## A search over the biaxial strain in the (110) plane for a target band gap of GaInAsP (P-4m2)

At which biaxial strain in the (110) plane does GaInAsP (P-4m2) attain a band gap of 0.283 eV within 0.004 eV? I address this question with PBE in the unnamed plane-wave code. I could only run calculations at -3.6, -2.4, -1.2 and 0 %, so the answer is restricted to these settings.

The initial run at -2.4 % gives a value of 0.263 eV. The value so far falls short of the target. To find the right direction, I make a second run at 0 % and find 0.194 eV. Drawing a straight line through the two most recent results, I place the target at about -3.1 %. The calculation at -3.6 %, the closest setting available, yields 0.284 eV. This is close enough to 0.283 eV to meet the tolerance, and I stopped there.

The table below lists all runs described above, in the order in which I performed them.

```
strain (%),band gap (eV)
-2.4,0.263
0,0.194
-3.6,0.284
```